Target: maximum zone-centre phonon frequency without LO shift of 403.50 cm⁻¹, within 30.00 cm⁻¹, among 9 crystals of space group Pm. Method PET-MAD-S 1.6, program UPET, one candidate per run. The volume per atom of each candidate, taken from earlier calculations, is listed below.

\begin{tabular}{lr}
\hline
candidate & volume per atom (Å³) \\
\hline
GaAuAsP & 21.9 \\
Ti4Pd3PtSi8 & 14.6 \\
Ge5SnN8 & 13.0 \\
WSiC2 & 11.6 \\
Sc3B5As8 & 17.6 \\
Cu5AgSn2 & 14.9 \\
NbW2CN2 & 11.2 \\
Hg4TeSe2S & 30.2 \\
Cu6MoSnS8 & 18.8 \\
\hline
\end{tabular}

Previous results show that, for crystals of space group Pm, the volumes per atom and maximum zone-centre phonon frequencies without LO shift mostly move in opposite directions: a larger volume per atom goes with a lower maximum zone-centre phonon frequency without LO shift. The choice was made accordingly.

WSiC2 is calculated first: 902.74 cm⁻¹.

This is too high, so a crystal with a larger volume per atom is taken next: GaAuAsP, with 21.9 Å³. It gives 362.39 cm⁻¹.

To raise the value, Cu6MoSnS8 is calculated (volume per atom 18.8 Å³, smaller): 405.90 cm⁻¹.

This matches the target within the tolerance, and the search ends with this crystal.